**A target Drude plasma energy among crystals of two elements**

The aim is a Drude plasma energy of 7.38 eV (within 0.10 eV) among 11 crystals of two elements. PBEsol calculations in FLEUR MaX-R8.1 treat one candidate at a time.

The table below lists the Fermi velocity of each candidate, known from earlier calculations.

```
candidate,structure,mean Fermi velocity (×10⁵ m/s)
LaZn,CsCl type,4.3
ScAg,CsCl type,4.4
LiIr,WC type,4.4
MgAg,CsCl type,12.7
LuH2,fluorite,7.2
ZnCu,CsCl type,13.5
NiRu,CsCl type,4.2
WMo,CsCl type,6.4
HgPd,P4/mmm,9.9
LiAg,CsCl type,10.1
RuMo,R-3m,5.7
```

The choice of candidates relies on a trend from earlier results for crystals of two elements: a higher Fermi velocity mostly goes with a higher Drude plasma energy.

First in line is RuMo, with a Drude plasma energy of 8.76 eV. Next is NiRu, whose Fermi velocity of 4.2 ×10⁵ m/s is lower. Its result is 7.45 eV. Matching the target of 7.38 eV, this crystal is the one sought, found after two runs.